**A search among crystals of space group R3m for a chosen density**

We looked for a crystal with a density of 6.015 g/cm³, within 0.100 g/cm³, among 11 crystals of space group R3m. Each candidate was calculated in turn with MACE-MPA-0+D3(BJ) in MACE 0.3.16. The mean atomic mass of each candidate was already known and is listed in the following table.

| candidate | mean atomic mass (u) |
|---|---|
| In4SbAsP2 | 89.74 |
| Cd3Hg2SeS4 | 94.56 |
| HgPbTeSe | 153.59 |
| MgSiN2 | 20.10 |
| MgGeN2 | 31.24 |
| RbLiTaNbO6 | 46.23 |
| Zn2PbI6 | 122.15 |
| GaIn3Se2S2 | 79.53 |
| MgZn4S5 | 44.61 |
| CdHgTeSe | 129.89 |
| BaTiO3 | 46.64 |

Among crystals of space group R3m, a higher mean atomic mass had mostly gone with a higher density in earlier results. The choice of candidates followed this trend.

The search began with GaIn3Se2S2, which gave 4.876 g/cm³.

The value lay below the target. The next candidate therefore had a higher mean atomic mass: Zn2PbI6, with 122.15 u, which gave 6.011 g/cm³.

The crystal examined last was accordingly the one being looked for.